## Finding the strain along [010] under uniaxial stress that gives ZrHfSe2S2 (Pm) the volume per atom we want

We want to find the strain along [010] under uniaxial stress at which ZrHfSe2S2 (Pm) has a volume per atom of 23.03 Å³, give or take 0.02 Å³. To get there, we run PBE+D3(BJ) in VASP 6.6.1. Keep in mind that the choices are 0, +0.8, +1.6 and +2.4 %. We can't do a run at any other setting.

The first run, at 0 %, gives 22.99 Å³. So far the result is too low. The physics helps here: stretching a crystal usually gives it more volume. Following that, we pick +0.8 %, which comes out at 23.10 Å³. The target of 23.03 Å³ lies between the results for 0 % and +0.8 %, which are neighbouring settings, but neither one is within the tolerance. The closer of the two is 0 %, at 22.99 Å³. A straight line between the two results would hit the target at about +0.29 %.